## The share of In replaced by Al that gives InSe (rock salt) a chosen mean nearest-neighbour distance

The task is to find a share of In replaced by Al for InSe (rock salt). At that share of In replaced by Al, the mean nearest-neighbour distance should be 2.8539 Å, within 0.0100 Å. Calculations with r2SCAN in VASP 6.6.1 answer this. The settings at which a calculation may be performed are restricted to 0, 25, 50, 75 and 100 %.

A first calculation at 0 % gives 2.9359 Å. The first run used a setting at one end of the range. Its result was too high. Only settings on one side remain. The next run uses 25 %. It gives 2.8912 Å. The last two runs give a straight line. That line hits the target at roughly 46 %. So the next run is at 50 %. It yields 2.8300 Å. Between 25 % and 50 % there is no other setting. The target, 2.8539 Å, falls between their results. Neither is close enough. The best result is 2.8300 Å, from 50 %. Interpolating linearly gives an estimate of about 40 %.